The question here is which share of Te replaced by S brings the density of Bi2Te2Se (P2/m) to 7.20 g/cm³, with a tolerance of 0.03 g/cm³. The runs were done with MACE-MPA-0+D3(BJ) in MACE. Keep in mind that runs can be done only at 0, 25, 50, 75 and 100 %.

At 25 %, the first result is 7.58 g/cm³.

This is too high, and one run does not tell us which way to go. A second run at 50 % gives 7.42 g/cm³.

From the last two runs, a linear estimate places the target at about 84 %. At 75 %, the nearest available setting, we obtain 7.22 g/cm³.

That is close enough to the target of 7.20 g/cm³, and the search stops.